### Adjusting the basal-plane lattice thermal conductivity at 300 K of GaN (wurtzite) by varying the biaxial strain in the (0001) plane

Here the aim is to adjust the biaxial strain in the (0001) plane until the basal-plane lattice thermal conductivity at 300 K of GaN (wurtzite) comes within 3.00 W/(m K) of 246.04 W/(m K). Each run is a calculation with PET-MAD-S 1.6 in UPET. Only the settings -2.25, -1.5, -0.75 and 0 % are available for the calculations.

Our starting point is 0 %, which gives 207.32 W/(m K). With the first run at an end of the range and its result too low, the remaining candidates lie on one side. -0.75 % is run next and gives 224.57 W/(m K). Assuming a straight line through the two most recent points, we expect the target at about -1.68 %. The run at -1.5 %, the nearest available setting, gives 238.76 W/(m K). We moved the right way, but not far enough. The next run is therefore at -2.25 %, further on, and gives 254.65 W/(m K). This search finds no suitable setting. The target of 246.04 W/(m K) lies between the results of the neighbouring settings -2.25 % and -1.5 %, and both are outside the tolerance. The result of -1.5 %, 238.76 W/(m K), is the closer one. If we draw a straight line between the two results, it reaches the target at about -1.84 %.